Using LDA in VASP 6.6.1, we look for the thickness of a hydrogen-capped film with (11-20) faces that brings the band gap of Si (P6_3/mmc) to 2.1 eV, within 0.1 eV. Any answer must be taken from the settings that can actually be run, which are 5.7, 7.6, 9.5 and 11.4 Å.

A first calculation at 11.4 Å yields 1.0 eV. The first setting tried sits at the edge of the range, and the result was too low. Only settings on one side are left to try. 7.6 Å comes next and yields 1.6 eV. The last step went the right way but not far enough, so the next run is at 5.7 Å, further on. It gives 2.0 eV. This meets the target of 2.1 eV within the tolerance, so no further runs are needed.